## Adjustment of share of Cd replaced by Zn to obtain a prescribed lattice parameter a for CdS (zinc blende)

For CdS (zinc blende), the share of Cd replaced by Zn is varied until the lattice parameter a comes within 0.020 Å of 5.844 Å, with each setting calculated in LAMMPS 22 Jul 2025 at the Stillinger-Weber level. Calculations can be performed only at 0, 25, 50, 75 and 100 %.

The initial setting is 100 %, for which the calculation gives 5.406 Å. The first run was made at the extreme setting of the range, and the value obtained there was too low. Only settings on one side remain, so 75 % is run next. It gives 5.524 Å. A straight line through the last two runs reaches the target at about 7 %. The nearest available setting, 0 %, is used next and gives 5.835 Å. This is within the tolerance around the target of 5.844 Å, and the search is ended after three runs.